For GaIn2Sb3 (P3m1), we look for the biaxial strain in the (0001) plane that brings the density to 5.713 g/cm³, allowing a deviation of 0.010 g/cm³, and we do so by running LDA calculations in CP2K 2026.2. The calculations, however, can be carried out only at 0, +1, +2 and +3 %, so any answer has to come from among these settings.

Starting at +2 %, we obtain 5.628 g/cm³. To correct a value that is too low, we use the fact that stretching a crystal usually lowers its density. It points to 0 % as the next setting, for which we find 5.788 g/cm³.

If we draw a straight line through the last two results, it meets the target at roughly +0.9 %. We therefore run at +1 %, the closest setting available, and obtain 5.707 g/cm³. That falls within the tolerance, so no further runs are needed, and the search is complete after three runs.